## AlGa3O6 (R3): matching a target lattice parameter a by varying the share of Ga replaced by Sc

The task was to set the share of Ga replaced by Sc so that AlGa3O6 (R3) had a lattice parameter a of 5.0038 Å, within 0.0100 Å. Calculations with PBE in Quantum ESPRESSO answered it. Runs were possible only at 0, 33.3, 66.7 and 100 %.

The first run was at 33.3 %. It gave 5.0686 Å.

The value lay above the target. One run could not tell us which way to move. At 100 %, we got 5.2314 Å.

A linear estimate put the target at about 7 %. The next run used 0 %, the nearest setting. Result: 5.0006 Å.

That met the tolerance. The search was over after three runs.

All runs described above are collected here, in the order in which they were done.

| share replaced (%) | a (Å) |
|---|---|
| 33.3 | 5.0686 |
| 100 | 5.2314 |
| 0 | 5.0006 |